The aim is to find the pressure at which the lattice parameter a of LuTi2BiO6 (P4/mmm) equals 3.8690 Å, within a tolerance of 0.0020 Å. The calculations use PET-OMat-S in UPET 0.3.1. The set of settings at which calculations were possible is limited to 0, 2, 4 and 6 GPa.

A first run is made at 0 GPa, giving 3.8955 Å. Given that the present result is too high, and given that pressure usually shortens the lattice parameters, the appropriate next setting is 4 GPa. It gives 3.8692 Å. Since this agrees with the target of 3.8690 Å to within the tolerance, the search concludes after two runs.